One candidate at a time, MACE-MPA-0 calculations in MACE are used to find which of 15 crystals that contain indium reaches a maximum zone-centre phonon frequency without LO shift of 624.9 cm⁻¹, to within 20.0 cm⁻¹. The table below lists the bulk modulus for each candidate, as obtained in earlier calculations.

```
candidate    structure  bulk modulus (GPa)
Al2GaInN4         P2/m               232.3
ScIn3Cu4O8        C2/m               113.3
In4TeSeO4         C2/m                71.8
AlGa2InO6        P-3m1               175.3
Ga4InAs5           R3m                57.6
InCu7O4           P2/m                66.8
Ga2In5As7          R3m                52.6
AlGaIn3P5           Cm                78.2
InAlN2          P4/mmm               217.4
In2Ni2CuAg        Amm2                84.2
Zr2InSi       P6_3/mmc                96.0
In2Au2SnSb       P-4m2                60.2
Al3In3As2N4       P3m1               100.4
Al3In2Sb4As       Imm2                49.0
VInCd2O6          C2/m               160.5
```

The selection was guided by earlier results for crystals that contain indium, according to which those with a higher bulk modulus mostly have a higher maximum zone-centre phonon frequency without LO shift. Ga4InAs5 is calculated first: 249.9 cm⁻¹. Since the result is too low, AlGa2InO6 follows, its bulk modulus being higher at 175.3 GPa. It gives 654.4 cm⁻¹. Linear estimate: bulk modulus about 166.7 GPa. The closest remaining candidate is VInCd2O6, at 160.5 GPa. Result: 715.7 cm⁻¹. VInCd2O6 does not follow the rule of thumb: its result moved away from the target. Factors besides the bulk modulus matter. Search continued. To bring the value down, ScIn3Cu4O8 is calculated (bulk modulus 113.3 GPa, lower): 624.3 cm⁻¹. This crystal is the one sought, and the search ends here.